Using PET-OMat-S in UPET 0.3.1, candidates from 8 crystals that contain antimony are calculated one after the other until one has a shear modulus within 0.70 GPa of 21.71 GPa.

The table below collects the volume per atom of each candidate, known from previous calculations.

| candidate | volume per atom (Å³) |
|---|---|
| NiAuSb2 (P-3m1) | 20.90 |
| Al3Sb2As (Cm) | 27.86 |
| Al3In3SbAs2P3 (Pm) | 25.71 |
| Al2In2SbAs3 (R3m) | 27.96 |
| In2AuSb2 (C2/c) | 25.79 |
| InAu2Sb3 (Imm2) | 28.93 |
| Al4Ga4Sb5As3 (P3m1) | 27.63 |
| TlSbTe2 (R-3m) | 34.99 |

Previous data on crystals that contain antimony link a larger volume per atom to a lower shear modulus in most cases, and that steers which candidate comes next.

A first calculation on Al3In3SbAs2P3 returns 30.77 GPa.

Above target, so the next pick is Al2In2SbAs3, whose volume per atom, 27.96 Å³, is larger. Result: 25.72 GPa.

A linear estimate from the last two results places the target near a volume per atom of 29.75 Å³. The closest remaining candidate is InAu2Sb3 (28.93 Å³), which gives 11.18 GPa.

Result of this search: none. From the three runs and the rule that steered them, the wanted crystal should have a volume per atom of at least 27.96 Å³ and at most 28.93 Å³. Checking the untried candidates turned up none in that range. Of the results obtained, the closest was Al2In2SbAs3's, 25.72 GPa.